The task is to find the strain along [111] under uniaxial stress at which GeC (zinc blende) has a density of 5.874 g/cm³, within 0.010 g/cm³. The calculations are carried out with r2SCAN in the unnamed plane-wave code. The set of available settings is limited to 0, +1.2, +2.4 and +3.6 %.

Starting at 0 %, we obtain 5.899 g/cm³. The value so far is too high. Since stretching a crystal usually lowers its density, the next setting should be +2.4 %, which gives 5.786 g/cm³. With the target bracketed by the runs at 0 % and +2.4 %, the next choice is +1.2 %. This gives 5.843 g/cm³. The target of 5.874 g/cm³ lies between the results for 0 % and +1.2 %, which are neighbouring settings, but neither result falls within the tolerance. The closer of the two is 0 %, with 5.899 g/cm³. A straight line between the two results would reach the target at about +0.5 %.